## Tuning the lattice parameter b of GaB7N8 (Imm2) by pressure

The target is a lattice parameter b of 25.6499 Å for GaB7N8 (Imm2), with a tolerance of 0.0500 Å. We vary the pressure and compute each setting with r2SCAN+D3(BJ) in VASP. We restrict the calculations to the settings 0, 0.5, 1 and 1.5 GPa, since the setup admits no others.

At 0 GPa, the first calculation yields 26.5740 Å. The current value is too high. Since pressure usually shortens the lattice parameters, the search moves to 1 GPa, which gives 25.9255 Å. From a linear estimate through the last two points, the target lies at about 1.42 GPa. At the nearest setting, 1.5 GPa, we find 25.6569 Å. This is close enough to the target of 25.6499 Å, and the protocol ends after three runs.